Target: a Drude plasma energy of 8.98 eV for ZrN (rock salt), with a tolerance of 0.02 eV. We vary the biaxial strain in the (001) plane and calculate each case with r2SCAN in the unnamed plane-wave code. The available runs are at -3, -2, -1 and 0 % only.

We start at 0 % and get 8.92 eV. The first run used a setting at the end of the range. Its result was too low. Only settings on one side remain. The next run uses -2 %. It gives 9.15 eV.

The runs at -2 % and 0 % enclose the target. A run at -1 %, between them, gives 9.03 eV. Between -1 % and 0 %, which are neighbours, the result passes through 8.98 eV. Still, neither run is within the tolerance. We report -1 % as the closest, at 9.03 eV. A straight line between the two points gives about -0.5 % for the target.